**Candidates for a given effective electron mass from crystals that contain titanium**

The goal is to find, among 14 crystals that contain titanium, a crystal with an effective electron mass of 0.78 mₑ. A deviation of 0.02 mₑ is accepted. The effective electron mass of each candidate is computed separately with LDA in VASP. The table below gives the band gap of each candidate, taken from earlier calculations.

| candidate | structure | band gap (eV) |
|---|---|---|
| BaSrTiSnO6 | P4/mmm | 1.6 |
| HfTi2Pb3O9 | Cm | 2.0 |
| Sr2HfTiO6 | P4mm | 2.5 |
| ZrTiGe2O6 | P4/mmm | 1.1 |
| Zr2HfTiO8 | C222 | 3.0 |
| Hf2TiSiO8 | I-4m2 | 3.8 |
| SrTiO3 | P4mm | 1.8 |
| Ti3SnO8 | C2/m | 1.6 |
| Zr2TiGeO8 | Pmm2 | 2.0 |
| Sr3ZrTi2O9 | Cmmm | 2.1 |
| TiSnPb2O6 | Pmm2 | 2.3 |
| Ba2SrCaTi4O12 | Imm2 | 1.9 |
| BaSrZrTiO6 | Pmmm | 2.3 |
| ZrTiC2 | P6_3mc | 0.4 |

Earlier results for crystals that contain titanium show that those with a larger band gap mostly have a larger effective electron mass. This trend guides the choice of candidates. The first candidate is Sr3ZrTi2O9. Its effective electron mass comes out as 0.57 mₑ. This is too low. A crystal with a larger band gap is next: Sr2HfTiO6, with 2.5 eV. It gives 0.60 mₑ. The result falls short of the target. So we choose Zr2HfTiO8, whose band gap is larger at 3.0 eV. Its result is 0.78 mₑ. This crystal fulfils the target of 0.78 mₑ. The search is complete.